### Screening crystals that contain niobium for a target maximum zone-centre phonon frequency without LO shift

Which of 9 crystals that contain niobium has a maximum zone-centre phonon frequency without LO shift of 366.57 cm⁻¹, within 10.00 cm⁻¹? We calculate the maximum zone-centre phonon frequency without LO shift one candidate at a time with SevenNet-0 in SevenNet. Known values of mean atomic mass for all candidates are given below.

```
candidate         mean atomic mass (u)
TaNb5N6 (Imm2)                   60.79
ZrNbCrN3 (Imm2)                  46.36
NbAsP (Cm)                       66.27
NbMnC (Pnc2)                     53.29
Ti3Nb2N5 (R-3m)                  39.94
NbSi7C8 (P3m1)                   24.10
TaNbCo2 (P4/mmm)                 97.93
TiNb2C (R-3m)                    61.42
ZrTiNbN3 (Imm2)                  45.67
```

Among crystals that contain niobium, a higher mean atomic mass has mostly gone with a lower maximum zone-centre phonon frequency without LO shift in earlier results, and this guides the search. The first candidate, TaNb5N6, gives 587.88 cm⁻¹. To lower the result, the next candidate has a higher mean atomic mass: TaNbCo2 at 97.93 u, yielding 175.30 cm⁻¹. The result falls short of the target. Next is NbAsP, with a lower mean atomic mass of 66.27 u, which yields 363.84 cm⁻¹. This crystal is the one sought, and the search ends.